### Dependence of the lattice parameter c of Ni3PdSi2 (P-3m1) on the pressure and choice of a working point

The aim of this experiment is to find the pressure at which Ni3PdSi2 (P-3m1) has a lattice parameter c of 5.2388 Å, with a tolerance of 0.0040 Å. The runs use MACE-MPA-0 in MACE. The possible settings for a run are limited to 0, 1.5, 3, 4.5 and 6 GPa, so the answer has to be found among these values.

Starting at 1.5 GPa, the result is 5.2629 Å.
The present result is too high, and pressure usually shortens the lattice parameters. This points to 3 GPa as the next setting. There the value comes out at 5.2407 Å.
The result lies close enough to the target of 5.2388 Å, and the search stops after two runs.